This brief seeks the biaxial strain in the (001) plane that brings the mean nearest-neighbour distance of Zr2HfTiO8 (Cmmm) to 2.0172 Å within 0.0020 Å, using PBE in VASP. The choice of setting is confined to -3, -2, -1 and 0 %.

The search starts at 0 %, which gives 2.0363 Å. Current value: too high. As stretching a crystal usually moves its atoms apart, the search turns to -1 %, which returns 2.0270 Å. A linear estimate from the last two runs puts the target near -2.1 %. The closest setting available, -2 %, gives 2.0160 Å. This is within the tolerance, so the search ends.